### Screening of crystals that contain ruthenium by density of states near the Fermi level

A search was made among 11 crystals that contain ruthenium for a density of states near the Fermi level of 0.230 states/eV per atom, within 0.030 states/eV per atom, with each candidate calculated in turn using LAK in VASP 6.6.1. Before these calculations, the structures were relaxed with PBE.

The mean atomic mass of each candidate was already known and is listed in the following table.

```json
[
  {"candidate": "AlRu (CsCl type)", "mean atomic mass (u)": 64.03},
  {"candidate": "IrRu2 (CdI2 type)", "mean atomic mass (u)": 131.45},
  {"candidate": "NbRuO4 (Cmmm)", "mean atomic mass (u)": 43.00},
  {"candidate": "AlCoRu (I4mm)", "mean atomic mass (u)": 62.33},
  {"candidate": "TaNbRu2 (Pmmm)", "mean atomic mass (u)": 119.00},
  {"candidate": "HfRuSn2O6 (C2/m)", "mean atomic mass (u)": 61.30},
  {"candidate": "TiRu3CN3 (P3m1)", "mean atomic mass (u)": 50.64},
  {"candidate": "RuRe (R-3m)", "mean atomic mass (u)": 143.64},
  {"candidate": "Sr2TiRuO6 (I4/m)", "mean atomic mass (u)": 42.02},
  {"candidate": "Nb3Ru2N5 (R-3m)", "mean atomic mass (u)": 55.09},
  {"candidate": "ZrRuPb2O6 (R3m)", "mean atomic mass (u)": 70.27}
]
```

In earlier results for crystals that contain ruthenium, crystals whose mean atomic mass was higher mostly also had a higher density of states near the Fermi level. Candidates were chosen with this in mind.

Starting with IrRu2, the calculation gave 0.920 states/eV per atom.

The value lay above the target, so the search moved to a lower mean atomic mass. For TiRu3CN3, with 50.64 u, the calculation gave 0.513 states/eV per atom.

To lower the result, a candidate with a lower mean atomic mass was selected, namely Sr2TiRuO6 (42.02 u). It gave 0.227 states/eV per atom.

The value agreed with the target of 0.230 states/eV per atom, so this crystal was taken as the one sought.